We search 10 crystals of space group P-6m2 for one with a volume per atom of 20.918 Å³, allowing 0.400 Å³ either way. Each candidate is calculated on its own, with rev-vdW-DF2 in VASP.

Here is the mean atomic mass of each candidate, which is already known:

| candidate | mean atomic mass (u) |
|---|---|
| NbSnS4 | 56.6 |
| TaMo3S8 | 60.4 |
| AlInB2N4 | 27.4 |
| In2B2AsN3 | 46.0 |
| NbReTe2Se2 | 115.4 |
| VMnBr2N2 | 49.0 |
| TaWMo2Se8 | 99.0 |
| TaNbTe4 | 130.7 |
| TaWO4 | 71.5 |
| CrWSe4 | 92.0 |

For crystals of space group P-6m2, a higher mean atomic mass mostly goes with a larger volume per atom, as earlier results show. That helps us decide which candidate to try.

The first candidate is TaWO4, which gives 12.007 Å³.

That is too low, so next we try a crystal with a higher mean atomic mass: TaNbTe4, whose mean atomic mass is 130.7 u. It gives 26.878 Å³.

The linear estimate from the last two results is a mean atomic mass of about 107.0 u. Among those left, TaWMo2Se8 is nearest at 99.0 u, and its result is 20.908 Å³.

So this is the crystal we were looking for, and the search stops here after three runs.